At what biaxial strain in the (110) plane does the maximum zone-centre phonon frequency without LO shift of Cd2SiSnP4 (I-4) come to 446 cm⁻¹, within 2 cm⁻¹? To find out, calculations were run with PBEsol in the unnamed plane-wave code. Calculations are available only at the settings -2.4, -1.2, 0, +1.2 and +2.4 %.

The search begins at 0 %, where the result is 453 cm⁻¹. The value is above the target, and one result alone does not indicate the direction to go. A second run at +1.2 % gives 446 cm⁻¹. This is close enough to the target of 446 cm⁻¹, and the search stops.